**Finding the share of Pt replaced by Rh that gives Pt (fcc) a chosen volume per atom**

For Pt (fcc), the volume per atom should reach 14.7 Å³, within 0.1 Å³. The share of Pt replaced by Rh needed is found with PBEsol in GPAW. Calculations are available only at 0, 25, 50, 75 and 100 %.

A first run at 50 % yields 14.3 Å³. The result lies below the target, and one run cannot tell which way to move. Trying 75 % gives 14.0 Å³. A straight line through the last two runs reaches the target at about 17 %. The nearest available setting, 25 %, gives 14.7 Å³. This is within the tolerance, so the search ends after three runs.